The aim is to identify, among 10 crystals of space group Amm2 that contain oxygen, a crystal with a transverse speed of sound within 0.06 km/s of 2.42 km/s. The transverse speed of sound is obtained with MACE-MPA-0 in MACE for a single candidate at a time. For each of the candidates, the volume per atom is already known from previous calculations and is shown below.

| candidate | volume per atom (Å³) |
|---|---|
| ZnCdSn4O10 | 14.10 |
| CaTi2SnO6 | 13.47 |
| NaLaRu2O6 | 12.06 |
| ZnCdSi4O10 | 10.42 |
| SrSc4PbO8 | 13.10 |
| Li8SiSnO8 | 10.29 |
| ZnCdGe4O10 | 11.81 |
| ZrTi3N4O2 | 15.35 |
| MgHf4ZnO10 | 13.66 |
| CaZn2CdO4 | 15.44 |

The selection is guided by a trend found earlier for crystals of space group Amm2 that contain oxygen: those with a larger volume per atom tend to have a lower transverse speed of sound.

Starting with SrSc4PbO8, one obtains a transverse speed of sound of 3.46 km/s. This is too high, so a crystal with a larger volume per atom is taken next: ZrTi3N4O2, whose volume per atom is 15.35 Å³. It gives 3.14 km/s. As the result exceeds the target, the next candidate should have a larger volume per atom. CaZn2CdO4, with 15.44 Å³, gives 2.09 km/s. The search ends without a match. From the results so far and the rule that guided the search, the wanted crystal should have a volume per atom between 15.35 Å³ and 15.44 Å³. None of the untried candidates falls in that range. The closest result was that of CaZn2CdO4, at 2.09 km/s.